Dependence of the band gap of MgSn3O4 (single layer) on biaxial strain in its plane

Target: a band gap of 2.58 eV ± 0.01 eV for MgSn3O4 (single layer). Parameter varied: biaxial strain in its plane. Method: PBE+D3(BJ), VASP 6.6.1. Calculations can be carried out at the following settings only: -0.75, 0, +0.75 and +1.5 %.

An initial run at 0 % returns 2.63 eV. With the result above the target and only one point available, a probe at +0.75 % follows and yields 2.58 eV. That lies within the tolerance, and no further runs are needed.